# Which of the crystals of space group I-42d has the wanted minimum direct gap

Here I look among 8 crystals of space group I-42d for one with a minimum direct gap of 2.1 eV within 0.1 eV, calculating each candidate in turn with r2SCAN0 in VASP. The structures used here had already been relaxed with PBE. The mean atomic mass of each candidate is already known and listed below.

\begin{tabular}{lr}
\hline
candidate & mean atomic mass (u) \\
\hline
ZrSi2N4 & 29.06 \\
CuBiS2 & 84.16 \\
GaCuS2 & 49.35 \\
AlCuS2 & 38.66 \\
HfSi2N4 & 41.53 \\
Si2GeN4 & 26.40 \\
ScCuS2 & 43.16 \\
Si2PbN4 & 45.63 \\
\hline
\end{tabular}

I choose using a trend from earlier results for crystals of space group I-42d: where the mean atomic mass is higher, the minimum direct gap is mostly smaller.

The first candidate is ScCuS2. Its minimum direct gap is 3.4 eV.

The value is too high, so the next candidate is GaCuS2, with a higher mean atomic mass of 49.35 u. It yields 2.8 eV.

To bring the value down I need a higher mean atomic mass, so I calculate CuBiS2 (84.16 u) and find 2.1 eV.

The result is within the tolerance, so this is the crystal I wanted.